Which biaxial strain in the (001) plane gives SiGeO4 (I4_1md) the band gap we want

Here's the question. At what biaxial strain in the (001) plane does the band gap of SiGeO4 (I4_1md) reach 6.8 eV, within 0.1 eV? We answer it with r2SCAN0 calculations in VASP 6.6.1. We didn't relax the structures in this step. They'd been relaxed with r2SCAN before. The choices are -3, -1.5, 0, +1.5 and +3 %. Those are the only settings we can run.

We start at +3 %. That gives 6.2 eV.

Too low at the extreme setting. So we can drop that end and look only the other way. +1.5 % is next. The result is 6.4 eV.

Put a straight line through those two points. The target sits at roughly -1.5 %. We run -1.5 %, the nearest setting, and get 6.8 eV.

This one is within the tolerance. So we are finished. It took three runs.